# Screening crystals of three elements for a target mean nearest-neighbour distance

Using PBEsol in Quantum ESPRESSO, I calculate the mean nearest-neighbour distance of 12 crystals of three elements one at a time until one reaches 2.510 Å within 0.040 Å. I start from the known mean atomic mass of the candidates, listed here.

```
candidate,mean atomic mass (u)
NbAgP2 (R-3m),66
Mg2AsTe2 (P6_3/mmc),76
TaAgO3 (cubic perovskite),67
NaLiGe2 (Imm2),44
YClO (P4/nmm),47
CaMn4O8 (R-3m),30
In4Sb3P (P3m1),107
CdAs2O6 (P-31m),40
Si3Ge3N8 (Cc),30
Zr2TiN3 (P2/m),45
CaCrO4 (I4_1/amd),26
Al3As2P (P3m1),44
```

Earlier results for crystals of three elements show that those with a higher mean atomic mass mostly have a larger mean nearest-neighbour distance. I use this to choose the next candidate.

1. The first candidate is Zr2TiN3, with a mean nearest-neighbour distance of 2.190 Å.
2. That is too low, so I take a crystal with a higher mean atomic mass next: NbAgP2, whose mean atomic mass is 66 u. It gives 2.589 Å.
3. Too high, so I move to a lower mean atomic mass and pick YClO (47 u). The result is 2.489 Å.

The result lies within the tolerance, so this crystal is the one sought.